Which biaxial strain in the (0001) plane gives SrAlSiH (P3m1) a volume per atom of 18.949 Å³? A result within 0.030 Å³ counts as a hit. Runs are made with PET-OMat-S in UPET. Settings in between cannot be run. The allowed settings are -2.25, -1.5, -0.75 and 0 %.

The first setting tried is 0 %. It yields 19.116 Å³. So far the result is too high. Since stretching a crystal usually gives it more volume, we move to -1.5 %. The result is 18.765 Å³. The last two runs give a linear estimate of about -0.71 %. The nearest available setting is -0.75 %. There we get 18.944 Å³. This result matches 18.949 Å³ within the tolerance. So the search is complete.